Target: a linear thermal expansion coefficient at 300 K of 6.9 ×10⁻⁶/K, within 0.8 ×10⁻⁶/K. Candidates: 11 crystals that contain hydrogen. Method: PET-OMAD-S in UPET 0.3.1, one calculation at a time.

Below is the bulk modulus for each candidate, taken from earlier calculations.

| candidate | structure | bulk modulus (GPa) |
|---|---|---|
| InHO2 | Pmn2_1 | 129.82 |
| SrAlSiH | P3m1 | 52.12 |
| Sr2H2BrCl | P4mm | 37.17 |
| Zr3TiH8 | I4/mmm | 133.16 |
| MgH2 | rutile | 53.46 |
| SrIn2H2 | P-3m1 | 38.83 |
| Na4HF3 | Pm-3m | 38.46 |
| LuTi3H8 | Pm-3m | 99.56 |
| Ba2SrAl3Si3H3 | R3 | 50.48 |
| Sr2FeH6 | Fm-3m | 49.30 |
| Mg2FeH6 | Fm-3m | 77.46 |

The choice rests on earlier results for crystals that contain hydrogen. In these, the linear thermal expansion coefficient at 300 K mostly falls as the bulk modulus rises.

The first candidate is Na4HF3. Its linear thermal expansion coefficient at 300 K comes out at 40.1 ×10⁻⁶/K. Too high. Next comes a crystal with a higher bulk modulus, InHO2 (129.82 GPa). Result: 7.4 ×10⁻⁶/K. This is the crystal that was sought.